**Finding a wanted minimum direct gap among crystals that contain indium**

The aim is to find which of 14 crystals that contain indium has a minimum direct gap of 1.28 eV, within 0.09 eV. The minimum direct gap is calculated with PBEsol in Quantum ESPRESSO 7.5, one candidate at a time.

Values of the formation energy for the candidates are known from earlier calculations and are collected below.

| candidate | structure | formation energy (eV/atom) |
|---|---|---|
| YGaIn4N6 | Cm | -0.371 |
| YInCu2O4 | C2/m | -1.776 |
| YGa4InN6 | P3m1 | -0.563 |
| GaIn2N3 | Immm | 0.090 |
| Sc2GaInN4 | Cmmm | -0.988 |
| In2BAsP2 | Imm2 | -0.063 |
| YGa2InN4 | P2/m | -0.459 |
| Al2InSb2As | I-4m2 | -0.162 |
| AlInO3 | R3c | -2.344 |
| NaInF4 | R-3m | -2.614 |
| GaIn4As2P3 | Imm2 | -0.214 |
| ScGa2In3P6 | Cm | -0.351 |
| AlInBAs3 | Imm2 | 0.013 |
| LiInSe2 | R-3m | -0.810 |

Earlier results for crystals that contain indium show that those with a higher formation energy mostly have a smaller minimum direct gap. This guides the choice of candidates.

The first calculation is made for Sc2GaInN4 and yields 0.72 eV.

The value falls short of the target. The next choice is YInCu2O4, which has a lower formation energy of -1.776 eV/atom, and the calculation gives 1.22 eV.

This is close enough to the target of 1.28 eV, and the search among the crystals ends here.